The elastic constant C12 of LuNiSb (half-Heusler) as a function of pressure

The question is this. At which pressure does the elastic constant C12 of LuNiSb (half-Heusler) reach 66.81 GPa, within 1.00 GPa? We answer it with calculations using PBEsol in VASP 6.6.1. The choice is restricted. Runs are possible at 0, 2, 4 and 8 GPa, and not at values in between.

A first calculation at 0 GPa gives 55.11 GPa. The opening run, at one extreme of the settings, fell short of the target. Because of this, only settings on one side are left. We try 2 GPa next and obtain 60.94 GPa. A linear estimate from the last two runs puts the target at about 4.0 GPa. The closest setting we can use is 4 GPa, and it gives 66.75 GPa. This is within the tolerance of the target, so the search ends after three runs.

The table below lists every run described above, in the order in which it was made.

```
pressure (GPa)  C12 (GPa)
0                   55.11
2                   60.94
4                   66.75
```